Dependence of the minimum direct gap of NaF (rock salt) on biaxial strain in the (111) plane

The question addressed is at which biaxial strain in the (111) plane the minimum direct gap of NaF (rock salt) comes to 6.876 eV, within 0.020 eV. It is answered with r2SCAN calculations in Quantum ESPRESSO. The calculations were performed on structures relaxed in advance with PBE. Only the settings -2, -1, 0, +1 and +2 % are available for runs.

The first run, at 0 %, gives 6.963 eV. This is too high, and one run does not show which way to go, so a second run is made at -1 %. It gives 7.018 eV. By linear estimate, the target should be reached at about +1.6 %. The next run is therefore made at +2 %, which gives 6.767 eV. A straight line through the last two runs reaches the target at about +0.7 %. The nearest available setting, +1 %, gives 6.864 eV. The target of 6.876 eV is thereby met within the tolerance. No further runs are needed.